## Finding the biaxial strain in the (100) plane at which Cr2WMoN4 (Cm) reaches a given volume per atom

The task is to find the biaxial strain in the (100) plane that brings the volume per atom of Cr2WMoN4 (Cm) to 9.42 Å³, within 0.03 Å³. Each run is a calculation with PBE in VASP. Runs are possible at -2.4, -1.2, 0, +1.2 and +2.4 %, and at no other setting.

A first calculation at 0 % yields 9.24 Å³. So far the result is too low. It is known that stretching a crystal usually gives it more volume. The search therefore moves to +1.2 %. The value there is 9.41 Å³. This lies within the tolerance of the target, so the search ends.